For Si3GeSnC3 (R3m), the strain along [1-100] under uniaxial stress is varied until the volume per atom comes to 13.97 Å³ within 0.01 Å³. Runs use UPET with PET-OMAD-S. Runs are possible only at -0.5, 0, +0.5 and +1 %.

Starting at 0 %, the result is 13.94 Å³. The value is too low, and stretching a crystal usually gives it more volume. The next setting is therefore +0.5 %, with a result of 13.97 Å³. The tolerance is met, which completes the search after two runs.